**Picking from gold-doped crystals by substitution energy**

Here the task is to find, among 10 gold-doped crystals, a crystal whose substitution energy is 1.209 eV, with a tolerance of 0.080 eV. Each candidate is calculated separately with PBEsol, running the unnamed code.

For each candidate the distance to the site's neighbours is already available from earlier calculations. I list them here.

```
candidate    crystal structure                      defect  mean distance to neighbours (Å)
ZnS                        R3m  Au-doped, cell of 30 atoms                             2.43
ThPd                      Pnma  Au-doped, cell of 32 atoms                             3.05
Zn3CdHg4Te8                R3m  Au-doped, cell of 48 atoms                             2.68
FeNi3               Cu3Au type  Au-doped, cell of 32 atoms                             2.55
InAg3               Cu3Au type  Au-doped, cell of 32 atoms                             2.93
CdAs2                   I4_122  Au-doped, cell of 24 atoms                             2.65
Pt2Si3                P6_3/mmc  Au-doped, cell of 40 atoms                             2.60
AlPt3                   I4/mcm  Au-doped, cell of 32 atoms                             2.78
LiZn3CdPt3               P-4m2  Au-doped, cell of 32 atoms                             2.76
In2Ag                   I4/mcm  Au-doped, cell of 24 atoms                             2.91
```

I rely on a pattern seen earlier for gold-doped crystals: those with a larger distance to the site's neighbours mostly show a lower substitution energy.

For Au-doped InAg3, the first candidate, I find -0.216 eV.

The result is too low. The next candidate should have a smaller distance to the site's neighbours, so I take Au-doped CdAs2, with 2.65 Å, and obtain 1.219 eV.

This is close enough to the target of 1.209 eV, so I stop here with this crystal after two runs.